We search 10 crystals of space group F-43m that contain sulfur for a Young's modulus of 86.09 GPa, within 3.00 GPa, calculating one candidate at a time with PET-OMat-S in UPET 0.3.1. We begin from the mean nearest-neighbour distances obtained in earlier calculations, shown for each candidate in the table that follows.

| candidate | mean nearest-neighbour distance (Å) |
|---|---|
| Ta4FeS8 | 2.383 |
| MnZnCo4S8 | 2.279 |
| ZnCo4NiS8 | 2.245 |
| LiLu4ScS8 | 2.533 |
| ZnFeCo4S8 | 2.264 |
| Cr4AlS8 | 2.232 |
| CaZnCr4S8 | 2.415 |
| FeMo4S8 | 2.330 |
| NiCuRh4S8 | 2.282 |
| MoTeS | 2.531 |

Among crystals of space group F-43m that contain sulfur, a larger mean nearest-neighbour distance has mostly gone together with a lower Young's modulus in earlier results. This trend, which we apply only within crystals of space group F-43m that contain sulfur, guides our choice.

The search starts with CaZnCr4S8, for which the result is 53.69 GPa. That is too low, so the next candidate should have a smaller mean nearest-neighbour distance: NiCuRh4S8, with 2.282 Å, which gives 80.76 GPa. Taking the last two results as points on a straight line places the target at a mean nearest-neighbour distance near 2.256 Å. With 2.264 Å, ZnFeCo4S8 is the nearest remaining candidate. It gives 123.17 GPa. The result is too high, so we pick MnZnCo4S8, which has a larger mean nearest-neighbour distance of 2.279 Å. Its calculation gives 106.15 GPa. After four runs, the search stops without finding the crystal it was meant to find. The rule behind the search and the values obtained so far place the wanted mean nearest-neighbour distance between 2.279 Å and 2.282 Å, but no remaining candidate has a mean nearest-neighbour distance in that range. Of the crystals computed, NiCuRh4S8 came closest, with 80.76 GPa.